Using MACE 0.3.16 with MACE-MPA-0, candidates from 11 crystals that contain lanthanum are calculated one by one until one has a transverse speed of sound of 1.42 km/s within 0.08 km/s. Each candidate's mean atomic mass is known in advance and listed below.

```
candidate	structure	mean atomic mass (u)
LaNd3Zr4O14	R-3m	53
La2CoO4	I4/mmm	57
LaAl2GaO6	R3	36
NaLiLa2Hf4O12	P1	61
LaTlS2	R-3m	102
La3Pd3As4	I-43d	104
LiLa3Au2O6	C2/m	76
KLaTi2O6	P4/mmm	37
LaMg2NbO6	C2/m	38
La4ZrHf3O14	R-3m	64
La2ScInO6	P4/mmm	53
```

Guiding the choice is a trend from earlier results for crystals that contain lanthanum: those with a higher mean atomic mass mostly have a lower transverse speed of sound.

The first candidate is LaNd3Zr4O14, and its transverse speed of sound comes out as 3.73 km/s. Above target, so the search moves to a higher mean atomic mass: La3Pd3As4 at 104 u gives 1.45 km/s. This crystal is the one sought, matching 1.42 km/s. The search ends after two runs.